# Setting the maximum atomic spin moment of TiCrSiN (R3m) by adjusting the biaxial strain in the (0001) plane

The task is to find the biaxial strain in the (0001) plane at which TiCrSiN (R3m) has a maximum atomic spin moment of 0.261 μB, to within 0.020 μB. The maximum atomic spin moment is calculated with PBEsol in VASP. Calculations can only be carried out at the following settings: -2, -1, 0, +1 and +2 %.

Starting at +1 %, we obtain 0.522 μB. This is too high, and a single run does not show which way to go, so a second run is made at 0 %. It gives 0.446 μB.

A straight line through the last two runs reaches the target at about -2.4 %. The nearest available setting is -2 %, which gives 0.273 μB. No more runs are needed, since this result is within the tolerance of the target.